Ti2TaNbCo8 (R3m): which strain along [11-20] under uniaxial stress gives a mean nearest-neighbour distance of 2.4767 Å, to within 0.0010 Å? Calculations with MACE-MPA-0 in MACE 0.3.16 should answer this. Calculations are limited to the settings 0, +1.5, +3 and +4.5 %.

Starting at 0 % gives 2.4918 Å.

An end setting was used first and its value is too high. Only one side is left to search, and +3 % comes next, with 2.4803 Å.

Drawing a straight line through the last two points puts the target near +3.9 %. The closest setting on offer is +4.5 %. Result: 2.4744 Å.

No setting meets the tolerance. +3 % and +4.5 % are neighbours and the target of 2.4767 Å lies between their results, but neither is close enough. Closest is +4.5 %, at 2.4744 Å. A straight line between the two reaches the target at about +3.9 %.